The question is which of 12 crystals that contain selenium has a formation energy of -0.3301 eV/atom, within 0.0300 eV/atom. The formation energy is calculated with PBEsol in VASP, one candidate at a time. For every candidate, the mean atomic mass is already available. The list follows.

```
candidate,mean atomic mass (u)
Zn2HgSe2S (Imm2),86.89
Sn2Pb6TeSe7 (Pm),135.06
Na4SeS (Pmmn),33.83
Hg2Sn2Te3Se (C2/m),137.55
HfSnSe4 (Pc),102.18
K3SbSe4 (R3c),69.37
CdSnSe2 (P-4m2),97.27
Pb4Se3S (Pm-3m),137.22
Mg5Cd3Se8 (P222),68.16
Zn3Cd3Te4SeS (Pm),96.23
ZnCd2Se3 (Cc),87.85
Cd3Hg4Se3S4 (R3m),107.48
```

Among crystals that contain selenium, a higher mean atomic mass usually goes with a higher formation energy. The search uses this to pick the next candidate.

For Zn3Cd3Te4SeS, the first candidate, the formation energy is -0.4326 eV/atom. The result is below the target. The next candidate should have a higher mean atomic mass. That is Cd3Hg4Se3S4, at 107.48 u, which gives -0.3507 eV/atom. This crystal reaches -0.3301 eV/atom within the tolerance. The search stops here.